There are 11 candidates, all of them crystals of space group Pmm2. We want one with a maximum zone-centre phonon frequency without LO shift of 278.08 cm⁻¹, accurate to 20.00 cm⁻¹. The calculations use PET-MAD-S 1.6, run in UPET.

We already know the volume per atom for every candidate from earlier calculations. They are collected in the following table.

| candidate | volume per atom (Å³) |
|---|---|
| CsLaTeSe | 52.6 |
| Ag3Pd3Sn2 | 17.3 |
| Ti3Mo5N8 | 9.9 |
| Ag2AuPd | 16.8 |
| Sr2Li2AsP | 23.3 |
| Mg2Zn2Te3Se | 29.3 |
| TaWMo4P6 | 14.7 |
| HfNb2WN4 | 10.7 |
| GaIn5SbP5 | 26.1 |
| InBSbN | 18.6 |
| KYPt2Sb2 | 24.1 |

We can use a trend found in earlier results for crystals of space group Pmm2. In these crystals, the maximum zone-centre phonon frequency without LO shift is mostly lower where the volume per atom is larger. That guides our choice.

Step 1: calculate HfNb2WN4. The result is 665.65 cm⁻¹. Too high. Next comes Mg2Zn2Te3Se, with a larger volume per atom of 29.3 Å³. It yields 286.62 cm⁻¹. This lies within the tolerance. The search therefore stops at this crystal.